Target: a band gap of 2.23 eV, within 0.20 eV, for one of 12 crystals of space group I4_1/a. Calculations are done one at a time with SCAN in VASP 6.6.1. The crystal structures were relaxed beforehand with r2SCAN. The mean atomic mass, already known, is listed for each candidate:

```
candidate  mean atomic mass (u)
NaIO4                     35.65
AuSb4                    136.80
ZnAg2O4                   49.30
BiVO4                     53.99
ZrHfO4                    55.62
AgReO4                    59.68
ZnCu2O4                   36.64
CaMoO4                    33.34
AuSn4                    134.36
BaMoSe4                   91.53
NaReO4                    45.53
BaMoO4                    49.55
```

Choice of candidate uses a trend from earlier results: among crystals of space group I4_1/a, those with a higher mean atomic mass mostly have a smaller band gap.

1. Beginning with AuSn4 gives 0.00 eV.
2. The result is below target. Next comes AgReO4, whose mean atomic mass is lower at 59.68 u, and it gives 2.20 eV.

This crystal fits the target, and the search ends after two runs.